Task: among 14 crystals that contain indium, identify one whose maximum zone-centre phonon frequency without LO shift is 1086 cm⁻¹ to within 20 cm⁻¹. The maximum zone-centre phonon frequency without LO shift is obtained with PBEsol calculations in the unnamed code, one crystal at a time. We begin with the mean nearest-neighbour distance of each candidate, known from earlier calculations.

| candidate | mean nearest-neighbour distance (Å) |
|---|---|
| ScAl2InN4 (P3m1) | 1.96 |
| Al3In2AsP4 (R3m) | 2.40 |
| ScAlIn4N6 (P3m1) | 2.07 |
| GaInS2 (Pmn2_1) | 2.38 |
| Ga2InBN4 (P3m1) | 1.82 |
| InAlN2 (P-6m2) | 2.05 |
| InCu6Sn (Fm-3m) | 2.68 |
| AlIn4Sb2P3 (R3m) | 2.55 |
| InBiF4 (Cmmm) | 2.33 |
| InAlN2 (Pmn2_1) | 1.95 |
| InCl (Cmcm) | 2.83 |
| Sc4GaInN6 (Pm) | 2.20 |
| ScInO3 (R3c) | 2.07 |
| In3Au (Pm-3n) | 2.93 |

Earlier results for crystals that contain indium show that those with a larger mean nearest-neighbour distance mostly have a lower maximum zone-centre phonon frequency without LO shift. This guides the choice.

1. The calculation for ScAl2InN4, taken first, gives 752 cm⁻¹.
2. The result is too low, so a crystal with a smaller mean nearest-neighbour distance comes next: Ga2InBN4, with a mean nearest-neighbour distance of 1.82 Å. It gives 1098 cm⁻¹.

That is close enough to the target, so this crystal is the answer.